Our task is to find a crystal. It should have a formation energy of -2.1874 eV/atom, within 0.0900 eV/atom. The candidates are 13 crystals that contain copper, and we calculate them one by one with r2SCAN in the unnamed plane-wave code.

The table below lists the mean atomic mass of every candidate. These values are already known.

```
candidate      structure  mean atomic mass (u)
Ba2YCu3O6         P4/mmm                  54.2
CuPtIrRu            P4mm                 138.0
Sc3HfCu8             R3m                  68.5
Cu3Pt             I4/mmm                  96.4
Cu2Ag        cubic Laves                  78.3
TiNbCu2            P-6m2                  67.0
Cu2HgSiSe3S           Cm                  78.1
Al4CuPt             R-3m                  61.1
Al3NiCu             P3m1                  40.6
SrZn4Cu             Cmmm                  68.8
Cu3AgSO              R3m                  57.8
BaSrCuO3            Pmmm                  56.1
AlGaCu10Hg4         Cmmm                  95.9
```

For crystals that contain copper, a higher mean atomic mass mostly goes with a higher formation energy. Earlier results show this. It helps us pick the next candidate. Our first choice is AlGaCu10Hg4. For it we obtain 0.0450 eV/atom. The target is lower than this. We move to a crystal with a lower mean atomic mass. That is Ba2YCu3O6, at 54.2 u. The result is -2.1250 eV/atom. This crystal is the one we wanted. The search ends after two runs.